I want the share of Mg replaced by Zn that brings the lattice parameter a of MgTe (wurtzite) to 4.414 Å, within 0.010 Å, and I find it through PET-MAD-S 1.6 calculations in UPET. Calculations can be run at 0, 25, 62.5, 75 and 100 %, but not at values in between or beyond these.

Starting at 0 %, I get 4.573 Å. Because the first run, at the end of the range, gave a value that was too high, I could only move in one direction. I chose 25 % and obtained 4.500 Å. A linear estimate from the last two runs puts the target near 54 %, so I run at 62.5 %, the closest setting available. It gives 4.408 Å. The value is within the tolerance, which completes the search in three runs.

For reference, here are all the runs from this workflow in the order in which they were carried out.

```
share replaced (%)  a (Å)
0                   4.573
25                  4.500
62.5                4.408
```